The target is an elastic constant C11 of 61.2 GPa, within 10.0 GPa. The candidates are 9 crystals with the zinc-blende structure. One candidate at a time is calculated with LDA in GPAW. The mean nearest-neighbour distance of every candidate is known from earlier calculations. It is listed below.

| candidate | mean nearest-neighbour distance (Å) |
|---|---|
| AgCl | 2.502 |
| GaP | 2.353 |
| CuCl | 2.259 |
| GaN | 1.956 |
| ZrC | 2.163 |
| GaAs | 2.439 |
| BAs | 2.052 |
| BeTe | 2.406 |
| CaTe | 2.998 |

For crystals with the zinc-blende structure, the mean nearest-neighbour distance and the elastic constant C11 tend to move in opposite directions. A larger mean nearest-neighbour distance usually means a lower elastic constant C11. The search uses this pattern.

1. Candidate one is GaP. The calculated value is 141.7 GPa.
2. This is above the target. The next candidate should have a larger mean nearest-neighbour distance. The choice is AgCl (2.502 Å), which gives 49.7 GPa.
3. The linear estimate from the last two results is a mean nearest-neighbour distance of roughly 2.483 Å. GaAs, with 2.439 Å, is the closest of those left, and its result is 118.0 GPa.

No match was found. For the wanted crystal, the mean nearest-neighbour distance should lie between 2.439 Å and 2.502 Å. This follows from the results so far and from the rule that guided the search. No candidate left untried falls between these values. The result nearest to this range was that of AgCl, at 49.7 GPa.